Among 14 crystals of space group Cmm2, one is wanted with a formation energy of -2.478 eV/atom, give or take 0.100 eV/atom. The formation energy comes from PBEsol calculations in Quantum ESPRESSO, run for one candidate at a time. For each candidate, the mean nearest-neighbour distance is known from earlier calculations:

| candidate | mean nearest-neighbour distance (Å) |
|---|---|
| VCu3Se2S2 | 2.2578 |
| IrW2MoO8 | 1.9608 |
| Si2GeSnO8 | 1.8173 |
| Sc3In5N8 | 2.1175 |
| ZrSi2GeO8 | 1.8209 |
| TaNbW2 | 2.7296 |
| TaNb2WO8 | 2.0025 |
| Ti2TaVO8 | 1.9496 |
| TaAgW2 | 2.7200 |
| ZrCo5PtGe6 | 2.4289 |
| Ti2TaVS8 | 2.3331 |
| Ti2TaVSe8 | 2.4596 |
| Mg2ZnCdSe2S2 | 2.4259 |
| TaIr2WO8 | 1.9578 |

Among crystals of space group Cmm2, a larger mean nearest-neighbour distance has mostly gone with a higher formation energy in earlier results. That is a useful guide for picking the next candidate.

A first calculation for Ti2TaVS8 yields a formation energy of -1.087 eV/atom. That is too high, so the next candidate has a smaller mean nearest-neighbour distance: Ti2TaVO8, with 1.9496 Å. It gives -2.909 eV/atom. A linear estimate from the last two results points to a mean nearest-neighbour distance of about 2.0403 Å. TaNb2WO8, at 2.0025 Å, is the nearest of those left, and its result is -2.460 eV/atom. This crystal is within the tolerance, and the search is complete.